### Screening of crystals that contain chlorine by bulk modulus

The task is to find which of 11 crystals that contain chlorine has a bulk modulus of 54.94 GPa, within 1.00 GPa. The bulk modulus is calculated for one candidate at a time with r2SCAN+rVV10 in the unnamed plane-wave code.

From previous calculations, the following values of the volume per atom are known for the candidates.

```
candidate            volume per atom (Å³)
HfTiCl8 (P2)                       25.715
ZnCl2 (R-3m)                       20.951
Ga2CCl2 (P-3m1)                    15.836
MnCl2 (R-3m)                       22.503
TiAsCl (P3m1)                      21.537
Cs2TiBr3Cl3 (R3m)                  31.348
CoCl2 (R-3m)                       20.514
Sr2SiN2Cl2 (C2/m)                  22.376
Zr2TiSnN4Cl4 (Fmm2)                18.881
Ba2SiN2Cl2 (C2/m)                  25.827
HfCl4 (P2/c)                       26.832
```

Among crystals that contain chlorine, a larger volume per atom has in earlier results mostly gone with a lower bulk modulus, and the selection is made accordingly.

Starting with MnCl2, the result was 24.56 GPa. The value lies below the target. The next calculation was for Ga2CCl2, which has a smaller volume per atom (15.836 Å³), and the result was 54.85 GPa. This identifies the crystal in question, and no further candidates were examined.